**Finding the biaxial strain in the (001) plane that gives Al2GeSe (I-42d) a chosen density**

For Al2GeSe (I-42d), the density should reach 3.670 g/cm³, within 0.005 g/cm³. The task is to find the biaxial strain in the (001) plane at which this happens. Each run is an r2SCAN+D3(BJ) calculation in GPAW 26.7.0. Runs are possible only at the following settings: -2.4, -1.6, -0.8 and 0 %.

A first run is made at 0 %. It gives 3.637 g/cm³.
So far the result is too low. Since stretching a crystal usually lowers its density, the next setting should be −1.6 %. The run with −1.6 % gives 3.701 g/cm³.
A straight line through the last two runs reaches the target at about −0.82 %. The nearest available setting is −0.8 %. It gives 3.668 g/cm³.
This value is close enough to 3.670 g/cm³. No further runs are needed.